We look for a longitudinal speed of sound of 4.810 km/s, within 0.080 km/s, among 14 crystals that contain iridium. The longitudinal speed of sound is calculated with MACE-MPA-0 in MACE 0.3.16, one candidate at a time. The mean atomic mass is already known for every candidate. Here it is:

| candidate | structure | mean atomic mass (u) |
|---|---|---|
| TaAl2Ir | I-4m2 | 107 |
| Ni3IrSi4 | Pm | 60 |
| TiIrRuW | P4mm | 131 |
| Au2PtIr | P-6m2 | 195 |
| Co2Pt5IrSi8 | Cm | 94 |
| AlInIr6 | P4/mmm | 162 |
| NiIrSiGe | Pmc2_1 | 88 |
| Co2RhIr | R-3m | 103 |
| CoIr5Si2Ge | Pm | 128 |
| NbIrRu2O8 | Imm2 | 51 |
| IrMo | R-3m | 144 |
| IrMoO5 | Amm2 | 53 |
| Ti3IrSi4 | Pm | 56 |
| MgMn5Ir2 | Amm2 | 85 |

Among crystals that contain iridium, a higher mean atomic mass mostly goes with a lower longitudinal speed of sound, according to earlier results. That helps us pick the next candidate.

First up is Ni3IrSi4, with a longitudinal speed of sound of 5.857 km/s. The result is too high. We move to a higher mean atomic mass and take TaAl2Ir (107 u). It gives 4.991 km/s. A straight line through the last two results puts the target at a mean atomic mass of about 117 u. Of the crystals left, CoIr5Si2Ge comes nearest, at 128 u. It gives 4.806 km/s. The search is over after three runs: this crystal is the one we were looking for.